# Finding a crystal with a wanted density among crystals of space group Cmcm

Among 13 crystals of space group Cmcm, which has a density of 10.032 g/cm³? We accept a deviation of 0.200 g/cm³. The density comes from PBE calculations in VASP 6.6.1, one candidate at a time.

The mean atomic mass of every candidate is known in advance. It is listed below.

```json
[
  {"candidate": "BiAs", "mean atomic mass (u)": 142},
  {"candidate": "Ti2BN", "mean atomic mass (u)": 30},
  {"candidate": "Sr", "mean atomic mass (u)": 88},
  {"candidate": "RbIr", "mean atomic mass (u)": 139},
  {"candidate": "CaIrO3", "mean atomic mass (u)": 56},
  {"candidate": "NaPd", "mean atomic mass (u)": 65},
  {"candidate": "Al2H", "mean atomic mass (u)": 18},
  {"candidate": "La2SnO5", "mean atomic mass (u)": 60},
  {"candidate": "ZrC", "mean atomic mass (u)": 52},
  {"candidate": "BP", "mean atomic mass (u)": 21},
  {"candidate": "Ga2Sb", "mean atomic mass (u)": 87},
  {"candidate": "ZrHf2Ge3", "mean atomic mass (u)": 111},
  {"candidate": "BaAs", "mean atomic mass (u)": 106}
]
```

A guide for crystals of space group Cmcm: when the mean atomic mass is higher, the density is mostly higher. Earlier results show this.

We start with Ti2BN, which gives 4.911 g/cm³. This lies below the target. We move to a higher mean atomic mass and pick ZrHf2Ge3 (111 u). It gives 9.911 g/cm³. So this crystal is the one. The search took two runs.